Which of these 13 crystals of three elements comes to an effective electron mass of 0.273 mₑ within 0.040 mₑ? Candidates are taken one at a time, with PBEsol calculations in VASP 6.6.1. From earlier work, the minimum direct gap of each candidate is as follows.

```
candidate,structure,minimum direct gap (eV)
Al3GaSe6,R3,0.79
ScBN2,Pna2_1,1.83
NaAsF4,Pmn2_1,4.07
Hf2TiO6,P-3m1,2.00
Tl3I2Br,P4/mmm,1.68
Ca3BN3,P4/mmm,0.49
HfTi2O6,P-3m1,1.71
Al6As5P,Pm,1.31
Ge2SnN4,Imma,0.73
GeSeS,I2_12_12_1,1.75
Al2InAs3,Imm2,1.03
Zr3Hf2O10,I4/mmm,3.51
Sr3AsCl3,Pm-3m,1.48
```

Among crystals of three elements, a larger minimum direct gap has mostly gone with a larger effective electron mass in earlier results. The search uses this as a guide. The first candidate is Al2InAs3, and its effective electron mass comes out as 0.072 mₑ. The value falls short, so we pick Al6As5P, with a larger minimum direct gap of 1.31 eV. Result: 0.304 mₑ. This crystal is the one sought, and the search ends.